The question here is at which pressure the density of HfB2 (P6/mmm) reaches 11.35 g/cm³, within 0.03 g/cm³. It is answered with PBEsol calculations in Quantum ESPRESSO. For this question the available runs cover 0, 4, 8, 12 and 16 GPa only.

A first calculation at 8 GPa returns 11.69 g/cm³.

The value so far is too high, and since pressure raises the density, the next setting to try is 4 GPa, which gives 11.52 g/cm³.

By a linear estimate from the last two runs, the target should lie near 0.0 GPa. Using the closest available setting, 0 GPa, gives 11.35 g/cm³.

The value is close enough to the target of 11.35 g/cm³, which ends the search after three runs.